Which of these 10 crystals of space group Pm-3m has a maximum zone-centre phonon frequency without LO shift of 522.9 cm⁻¹, within 10.0 cm⁻¹? I calculate the maximum zone-centre phonon frequency without LO shift one candidate at a time, with PET-MAD-S 1.6 in UPET.

Each candidate's bulk modulus, taken from earlier calculations, is shown below.

| candidate | bulk modulus (GPa) |
|---|---|
| Lu4As3P | 89 |
| Sc3CdC | 92 |
| Hf3CdN4 | 237 |
| TaNb3C4 | 222 |
| La4SbAs3 | 57 |
| Y3CdN | 92 |
| MgHf3N4 | 244 |
| BaSr3F8 | 69 |
| Ta3VC4 | 254 |
| Sc3GaC | 109 |

My choice follows earlier results for crystals of space group Pm-3m, in which the maximum zone-centre phonon frequency without LO shift is mostly higher where the bulk modulus is higher. Starting with BaSr3F8: 354.3 cm⁻¹. Below target. The next choice is TaNb3C4, with a higher bulk modulus of 222 GPa, giving 481.0 cm⁻¹. That is below the target. Next is MgHf3N4, with a higher bulk modulus of 244 GPa. Result: 519.6 cm⁻¹. This is the crystal I was looking for.